We search 12 crystals that contain sulfur for a band gap of 3.74 eV within 0.10 eV, running HSE06@PBE in GPAW on one candidate after another. Before these runs, PBEsol relaxes each crystal structure.

Below, the table shows the mean atomic mass already available for all candidates.

| candidate | structure | mean atomic mass (u) |
|---|---|---|
| KNaS | Pnma | 31.38 |
| AlGa3S6 | R3 | 42.85 |
| BaCaS2 | R-3m | 60.38 |
| K2S | Pnma | 36.75 |
| Al2S3 | Cc | 30.03 |
| BaMoS4 | I4_1/a | 60.25 |
| ZnCd4SeS4 | Cm | 72.22 |
| KInS2 | I-42d | 54.51 |
| LiSbS3 | R3c | 44.98 |
| Na6AsPSe4S4 | P1 | 43.00 |
| AgAuS | Cmcm | 112.30 |
| Mg3Se2S | P3m1 | 43.82 |

The choice draws on earlier results for crystals that contain sulfur: where the mean atomic mass is higher, the band gap is mostly smaller.

1. The first calculation, for KInS2, returns a band gap of 2.90 eV.
2. That is too low, so the next candidate has a lower mean atomic mass: KNaS, at 31.38 u. It gives 3.68 eV.

This crystal satisfies the target of 3.74 eV within the tolerance, and the search closes after two runs.